Which of 12 crystals that contain copper has a maximum zone-centre phonon frequency without LO shift of 759.9 cm⁻¹, within 20.0 cm⁻¹? The maximum zone-centre phonon frequency without LO shift is calculated with SevenNet-0 in SevenNet 0.13.0, one candidate at a time.

Previous calculations provide the mean nearest-neighbour distance for all candidates:

| candidate | structure | mean nearest-neighbour distance (Å) |
|---|---|---|
| MgCuO2 | P-6m2 | 2.0516 |
| Fe2Ni5Cu | Pmmm | 2.4776 |
| Be3CuO4 | Amm2 | 1.6595 |
| YCuO2 | R-3m | 1.9482 |
| MgCu3O4 | Cm | 1.9617 |
| La2ZrCuS6 | Fm-3m | 2.5562 |
| HfZnCu2S4 | I-42m | 2.3435 |
| CuAgSi4As6 | Cm | 2.4144 |
| NiCu2Sn | P2_1/m | 2.6019 |
| NiCu2Rh2 | Immm | 2.4610 |
| CuSbSe2 | R-3m | 2.7399 |
| CuIr2 | I4/mcm | 2.4178 |

In crystals that contain copper, as earlier results show, the maximum zone-centre phonon frequency without LO shift mostly falls as the mean nearest-neighbour distance rises: a larger mean nearest-neighbour distance goes with a lower maximum zone-centre phonon frequency without LO shift. This guides the search.

For a start, NiCu2Rh2 is taken. Its maximum zone-centre phonon frequency without LO shift is 228.3 cm⁻¹. The result is below the target. A crystal with a smaller mean nearest-neighbour distance is next, Be3CuO4 at 1.6595 Å, and it gives 769.5 cm⁻¹. This crystal meets the target, which ends the search after two runs.